# Crystals of space group R3m: selection by bulk modulus

Target: a bulk modulus of 71.7 GPa, within 0.8 GPa. Candidates: 9 crystals of space group R3m. Each is calculated in turn with PET-OMAD-S, using UPET.

The mean nearest-neighbour distance of each candidate is known from earlier calculations and listed below.

| candidate | mean nearest-neighbour distance (Å) |
|---|---|
| B5P3N2 | 1.730 |
| Al5SbAsP3 | 2.409 |
| AuSbTeSe | 2.831 |
| AlInAs2 | 2.501 |
| Zn5Te2Se3 | 2.475 |
| BaSrIN | 2.872 |
| AlBSb2 | 2.377 |
| AlCdPS | 2.364 |
| Ge11Sn3 | 2.503 |

The choice uses a trend from earlier results for crystals of space group R3m: where the mean nearest-neighbour distance is larger, the bulk modulus is mostly lower. The first candidate is Zn5Te2Se3. Its bulk modulus comes out as 55.9 GPa. Since the value is too low, the next candidate has a smaller mean nearest-neighbour distance: AlCdPS, with 2.364 Å. Result: 71.5 GPa. With 71.5 GPa, AlCdPS meets the target. The search took two runs.